Runs with Stillinger-Weber in LAMMPS are used to find the share of S replaced by Se at which Zn2CdHgS4 (Pm) reaches a bulk modulus of 71.6 GPa. A deviation of up to 1.0 GPa is accepted. We can run at 0, 25, 50, 75 and 100 %. No other settings are possible.

The first run, at 75 %, gives 65.7 GPa. The value is below the target. The direction is not yet known, so a second run follows at 25 %. It gives 71.9 GPa. The result lies within the tolerance. No further runs are needed. Between the runs, the interpolated setting for exactly 71.6 GPa is about 27.4 %.